Here the strain along [100] under uniaxial stress is varied until the density of states near the Fermi level of Al3NiPtMo (Amm2) comes to 0.676 states/eV per atom, allowing 0.006 states/eV per atom either way. Each run is an LDA calculation in FLEUR MaX-R8.1. The atomic positions and cell shapes were taken from a prior r2SCAN relaxation. Runs can be set up at -2.4, -1.2, 0, +1.2 and +2.4 %, but not at any setting other than these.

Starting at −2.4 %, the calculation gives 0.706 states/eV per atom.

The first run used a setting at one end of the range, and its value came out too high. That leaves only the settings on one side, so the next run uses 0 %. It gives 0.648 states/eV per atom.

A linear estimate based on the last two runs suggests −1.2 %. The closest setting is −1.2 %, and the calculation there gives 0.680 states/eV per atom.

This result is close enough to 0.676 states/eV per atom, and the search ends after three runs.